### Ta2Te2O9 (Fdd2): finding the biaxial strain in the (100) plane that gives the wanted band gap

At what biaxial strain in the (100) plane does the band gap of Ta2Te2O9 (Fdd2) reach 2.821 eV, within 0.010 eV? We answer this with PBEsol calculations in VASP. Pick from 0, +0.5, +1 and +1.5 %. Those are the only settings we can run.

At 0 %, the first run gives 2.748 eV. The first run sat at one end of the settings, and the value was too low. There is nowhere to go but the other way. So the next run uses +1 %, which gives 2.900 eV. Draw a straight line through the last two results. It hits the target near +0.48 %. We run at +0.5 %, the closest setting we have, and get 2.822 eV. Good, that is within the tolerance. No more runs are needed.